Which of these 10 crystals of space group Cm has a density of states near the Fermi level of 0.57 states/eV per atom, within 0.02 states/eV per atom? The density of states near the Fermi level is calculated with LDA in VASP, one candidate at a time.

Earlier calculations already give the volume per atom for every candidate, as listed here.

\begin{tabular}{lr}
\hline
candidate & volume per atom (Å³) \\
\hline
ZrWN & 13.324 \\
TaNb3C2N2 & 12.376 \\
Re2SeS3 & 17.790 \\
Ca2Sn2Te3Se3 & 28.659 \\
WSiGe & 13.959 \\
Pt2TeSeS2 & 19.209 \\
InAuSn & 23.412 \\
LiMg2Sn & 20.683 \\
Co2NiCu & 10.250 \\
Al3CuAg & 14.757 \\
\hline
\end{tabular}

In earlier results for crystals of space group Cm, the ones with a larger volume per atom mostly had a lower density of states near the Fermi level. This serves as a guide for the search.

A first calculation for WSiGe yields a density of states near the Fermi level of 0.15 states/eV per atom.

The value falls short, so the search turns to Co2NiCu, whose volume per atom is smaller at 10.250 Å³. Its result is 1.19 states/eV per atom.

A linear estimate from the last two results points to a volume per atom of about 12.461 Å³. TaNb3C2N2, at 12.376 Å³, is the nearest of those left, and its result is 0.43 states/eV per atom.

After three runs, the search ends without a match. The results so far and the rule that guided the search point to a volume per atom between 10.250 Å³ and 12.376 Å³, but none of the untried candidates falls in that range. The closest result was that of TaNb3C2N2, at 0.43 states/eV per atom.